Among 11 crystals that contain silver, we look for one whose bulk modulus is 93 GPa, allowing 3 GPa. Each candidate's bulk modulus is calculated in turn using PBE in SIESTA 5.4.2.

We begin from the volumes per atom obtained in earlier calculations, shown for each candidate in the table that follows.

\begin{tabular}{lrr}
\hline
candidate & structure & volume per atom (Å³) \\
\hline
Cu3Ag3Sn2 & Pm & 17.3 \\
AlAgTe2 & I-42d & 31.5 \\
LaAl3Ag2 & P6/mmm & 20.3 \\
MnAg & CsCl type & 16.7 \\
ZnAgPt2 & P4/mmm & 15.6 \\
MgSc3Ag4 & Im-3m & 19.9 \\
LiAg3Cl4 & C2/m & 21.1 \\
InAg2Sn & Cmmm & 21.8 \\
LiAgSe & half-Heusler & 21.1 \\
Ti3Ag & Cu3Au type & 17.2 \\
InAgO2 & R-3m & 15.6 \\
\hline
\end{tabular}

To decide which candidate to try, we rely on earlier results for crystals that contain silver, in which those with a larger volume per atom mostly have a lower bulk modulus.

The search starts with InAgO2, for which the result is 107 GPa. That is too high, so the next candidate should have a larger volume per atom: Ti3Ag, with 17.2 Å³, which gives 118 GPa. Contrary to the rule of thumb, Ti3Ag takes us further from the target. The volume per atom evidently does not decide everything, and we go on from here. Since the result is above the target, we turn to a crystal with a larger volume per atom, namely LaAl3Ag2 (20.3 Å³). It gives 82 GPa. The linear estimate from the last two results is a volume per atom of roughly 19.4 Å³. Among those left, MgSc3Ag4, at 19.9 Å³, is nearest, and its calculation gives 80 GPa. The result for MgSc3Ag4 does not follow the expected trend and lies further from the target. So the volume per atom is not all that counts, and the search goes on. Since the result is below the target, we turn to a crystal with a smaller volume per atom, namely Cu3Ag3Sn2 (17.3 Å³). It gives 92 GPa. This crystal satisfies the target of 93 GPa, which ends the search.